For Ba2ZrPbO6 (Fm-3m), the biaxial strain in the (001) plane yielding a density of 7.410 g/cm³ to within 0.010 g/cm³ is sought. PBE calculations with GPAW 26.7.0 are used for this purpose. The search was confined to the discrete settings -3, -2, -1 and 0 %.

A value of 7.220 g/cm³ results from the initial calculation at -1 %. Because stretching a crystal usually lowers its density and the current value was too low, -3 % was chosen for the next run, giving 7.414 g/cm³. This result is within the tolerance, so the search was concluded. The setting corresponding to exactly 7.410 g/cm³ is estimated by interpolation at roughly -2.96 %.